To find out at which thickness of a film with (110) faces the electron affinity of SrCaTe2 (P4/mmm) equals 2.484 eV within 0.002 eV, a series of LAK runs was made in VASP. All geometries were relaxed with r2SCAN first, and the values here were calculated on those. Runs exist for 9.7, 12.9, 16.2 and 19.4 Å and for no other settings.

Starting at 16.2 Å, we get 2.489 eV. The target is lower than that, but one point isn't enough to know which way to go. A run at 19.4 Å gives 2.512 eV.

The direction was wrong. Going the other way, the next run at 12.9 Å gives 2.484 eV. It is within the tolerance, so the search is done after three runs.